## Mean nearest-neighbour distance of MnFePd (I4mm) as a function of shear strain between [001] and [100]

We search for the shear strain between [001] and [100] that brings the mean nearest-neighbour distance of MnFePd (I4mm) to 2.5532 Å. The tolerance is 0.0010 Å. All runs use PBE in the unnamed code. We can run at 0, +1.2, +2.4 and +3.6 %. No other settings are possible.

We start at 0 %. The result is 2.5755 Å. The first run at an extreme setting gave a value that was too high. This leaves settings on one side only. We therefore try +1.2 %. The result is 2.5679 Å. By a linear estimate, the target lies at about +3.5 %. The next run is at +3.6 %, the nearest available setting. It yields 2.5527 Å. The tolerance is met, so the search ends. It took three runs in total.